For BaTe (rock salt), the mean nearest-neighbour distance should reach 3.2933 Å, within 0.0100 Å. The task is to find the share of Ba replaced by Pb at which this happens. Each run is a PBEsol calculation in VASP. We were limited to runs at 0, 25, 50, 75 and 100 %.

A first run is made at 25 %. It gives 3.4190 Å.

This is too high. One result is not enough to tell which way to change the setting. I therefore tried 75 %, which gives 3.2927 Å.

The result matches 3.2933 Å within the tolerance. So the search stops after two runs.

Interpolation between the runs suggests that 3.2933 Å is reached exactly at about 74.8 %.